Which biaxial strain in the (001) plane gives Ba2YInSe5 (Cmc2_1) an in-plane stress of −0.62 GPa? A deviation of up to 0.06 GPa is accepted. The in-plane stress is calculated with PBEsol in VASP. The choice of setting is limited to -1, -0.5, +0.5 and +1 %.

We start at −0.5 % and get −0.31 GPa. Current value: too high. Because more stretching needs more tensile stress, we move to −1 %. Result: −0.64 GPa. The target is −0.62 GPa, and this result lies within the tolerance. We stop here. The exact value −0.62 GPa would fall at roughly −0.970 %, by interpolation between runs.